At which biaxial strain in the (110) plane does the volume per atom of ScB12 (Fm-3m) come to 7.720 Å³, within a tolerance of 0.010 Å³? Calculations with PBEsol, carried out in VASP, are used to answer this. Runs were possible at -2.25, -1.5, -0.75 and 0 % only, and the discussion below is confined to these settings.

Beginning at -0.75 %, the first run returns 7.628 Å³.

At 0 %, the calculation gives 7.724 Å³. This setting was selected because the preceding value was too low and because stretching a crystal usually gives it more volume.

As this value is within the tolerance of the target, the search is concluded, having required two runs in total.

Between the runs, interpolation gives about -0.031 % as the setting at which the value would be exactly 7.720 Å³.